Finding the strain along [001] under uniaxial stress that gives NbFePb2O6 (P4/mmm) a chosen maximum atomic spin moment

Using GPAW with PBEsol, we search for the strain along [001] under uniaxial stress giving NbFePb2O6 (P4/mmm) a maximum atomic spin moment of 3.196 μB, within 0.020 μB. We can run at -0.8, 0, +0.8 and +1.6 % only.

At 0 %, the first result is 2.935 μB. This lies below the target. A second run at +1.6 % sets the direction and gives 3.203 μB.

The target of 3.196 μB is thus met within the tolerance after two runs. Between the runs, an interpolation puts exactly 3.196 μB at about +1.558 %.